Calculations with PBE, performed with GPAW 26.7.0, are used to establish at which biaxial strain in the (100) plane the density of TaMo (Cmmm) comes to 13.38 g/cm³ within 0.02 g/cm³. The settings open to calculation are restricted to 0, +0.75, +1.5 and +2.25 %.

At 0 %, the first run yields 13.61 g/cm³.

Because the current result is too high and stretching a crystal usually lowers its density, the search proceeds to +0.75 %. The value found there is 13.49 g/cm³.

A straight line drawn through the last two points meets the target at about +1.44 %. The next run is carried out at the nearest available setting, +1.5 %, with the result 13.38 g/cm³.

This value lies within the tolerance of the target, so the search is concluded after three runs.